Which of 10 crystals of space group P3m1 that contain selenium reaches a band gap of 0.997 eV, within 0.010 eV? To answer this, the band gap is computed with PBE+D3 in CP2K for one candidate at a time. Before these calculations, the crystal structures had been relaxed with a different method, PBE+D3(BJ).

Each candidate's mean atomic mass is already known and serves as a guide. The values are listed below.

| candidate | mean atomic mass (u) |
|---|---|
| Ga3InSe4 | 80 |
| Sn3Se5S | 87 |
| In4TeSeS2 | 91 |
| Al3Ga5Se8 | 66 |
| In4Se3S | 91 |
| GaInSe2 | 86 |
| Ga3InTeSe3 | 86 |
| Sn2Se3S | 84 |
| GaIn3Se4 | 91 |
| Ga2TeSe | 87 |

For crystals of space group P3m1 that contain selenium, a higher mean atomic mass has mostly been found together with a smaller band gap in earlier results. The search uses this to decide which candidate to calculate next. Beginning with Ga3InSe4, the workflow obtains a band gap of 0.508 eV. This is too low, so the next candidate should have a lower mean atomic mass. The choice is Al3Ga5Se8, whose mean atomic mass is 66 u, and it gives 1.003 eV. Since the result lies within the tolerance around the target of 0.997 eV, this crystal is the one sought, and the search is complete.